For 12 crystals of space group P4/mmm, LDA calculations in VASP determine the volume per atom one crystal at a time until one matches 12.073 Å³ within 0.700 Å³. Each candidate comes with a known mean atomic mass, listed below.

| candidate | mean atomic mass (u) |
|---|---|
| CsSn4As3 | 104 |
| Ta5Mo3 | 149 |
| TiH2O | 16 |
| MgTaPt2 | 149 |
| ScZrRu2 | 85 |
| Pb2TeS | 144 |
| LaY | 114 |
| La2ScGaO6 | 49 |
| TiAl6Mo | 38 |
| TiRuSi2 | 51 |
| Ga2PtRu | 109 |
| Na2AlTlCl6 | 49 |

This trend holds for crystals of space group P4/mmm in earlier results: as the mean atomic mass gets higher, the volume per atom mostly gets larger. It guides which candidate comes next.

The first candidate is MgTaPt2, with a volume per atom of 15.354 Å³. That is too high, so the next candidate has a lower mean atomic mass: Pb2TeS, at 144 u. It gives 29.023 Å³. Against the rule of thumb, Pb2TeS lands further from the target. The mean atomic mass alone does not decide the outcome. Since the value is too high, we move to a lower mean atomic mass and calculate TiAl6Mo (38 u), which yields 14.771 Å³. A linear estimate through the last two results gives a mean atomic mass of about 18 u for the target. TiH2O, at 16 u, comes closest among those left and yields 11.976 Å³. This crystal meets the target, and the search ends.